## Search for a target maximum zone-centre phonon frequency without LO shift among crystals of space group R-3c

The search seeks, among 8 crystals of space group R-3c, one with a maximum zone-centre phonon frequency without LO shift of 728.10 cm⁻¹ to within 20.00 cm⁻¹, calculating each candidate in turn with rev-vdW-DF2 in VASP 6.6.1. Earlier calculations give the following mean nearest-neighbour distances for the candidates.

```
candidate  mean nearest-neighbour distance (Å)
B2S3                                    1.8242
B2SbN3                                  1.5938
B2Se3                                   1.9703
B2O3                                    1.3749
AlB2N3                                  1.5204
InB2N3                                  1.5683
B2Te3                                   2.1828
ScB2N3                                  1.5574
```

Earlier results for crystals of space group R-3c show that those with a larger mean nearest-neighbour distance mostly have a lower maximum zone-centre phonon frequency without LO shift, which guides the choice of candidates. The first calculation, of B2Te3, yields 653.98 cm⁻¹. Too low, so the search turns to a smaller mean nearest-neighbour distance, choosing B2Se3 (1.9703 Å), which gives 740.66 cm⁻¹. This crystal meets the criterion, and the search concludes after two runs.